Search among crystals that contain indium for a given density of states near the Fermi level

Among 8 crystals that contain indium, we look for one with a density of states near the Fermi level of 0.330 states/eV per atom, to within 0.007 states/eV per atom. Candidates are calculated one after another with PBE+D3 in Quantum ESPRESSO. The geometries come from an earlier relaxation with PBE+D3(BJ).

The table below gives the known mean atomic mass of each candidate.

```
candidate        mean atomic mass (u)
InCuNF (R3m)                    52.84
In2BiF (P4/nmm)                114.40
In2TeSeS (R3m)                  93.65
InTlTe3 (R3m)                  140.40
In2Te3 (P-3m1)                 122.49
In3SbTe6 (R3m)                 123.18
InHgSeS (P-6m2)                106.61
InAuNF (R3m)                    86.20
```

The choice is guided by earlier results for crystals that contain indium: in these, a higher mean atomic mass mostly comes with a higher density of states near the Fermi level.

First candidate: In2Te3, with 0.442 states/eV per atom.

To lower the result, InAuNF is taken next, with a lower mean atomic mass of 86.20 u. It gives 0.333 states/eV per atom.

This is the crystal that was looked for. The search took two runs.